# Which of the crystals of the Cu3Au type that contain platinum has the wanted transverse speed of sound?

The goal here is to find, among 10 crystals of the Cu3Au type that contain platinum, a crystal with a transverse speed of sound of 2.47 km/s, within 0.02 km/s. Each candidate is calculated separately with PBEsol in the unnamed plane-wave code.

The table below collects the mean nearest-neighbour distance of the candidates, taken from earlier calculations.

\begin{tabular}{lr}
\hline
candidate & mean nearest-neighbour distance (Å) \\
\hline
InPt3 & 2.8235 \\
VPt3 & 2.7362 \\
NbPt3 & 2.7939 \\
PtIr3 & 2.7234 \\
Cu3Pt & 2.5927 \\
YPt3 & 2.8729 \\
AlPt3 & 2.7391 \\
Ag3Pt & 2.8346 \\
GaPt3 & 2.7506 \\
TaPt3 & 2.7944 \\
\hline
\end{tabular}

In earlier results for crystals of the Cu3Au type that contain platinum, the mean nearest-neighbour distance and the transverse speed of sound mostly move in opposite directions, so a larger mean nearest-neighbour distance points to a lower transverse speed of sound. This guides the choice.

1. First, we calculate NbPt3. The result is 2.22 km/s.
2. That is too low. Moving to a smaller mean nearest-neighbour distance, we take VPt3, whose mean nearest-neighbour distance is 2.7362 Å. Its result is 2.61 km/s.
3. Drawing a straight line through the previous two points, the target should be near a mean nearest-neighbour distance of 2.7569 Å. The nearest remaining candidate is GaPt3, at 2.7506 Å, which gives 2.26 km/s.
4. The value falls short of the target, so we go to a smaller mean nearest-neighbour distance. For AlPt3 (mean nearest-neighbour distance 2.7391 Å), the result is 2.48 km/s.

That is close enough to 2.47 km/s, and the search among the crystals is complete.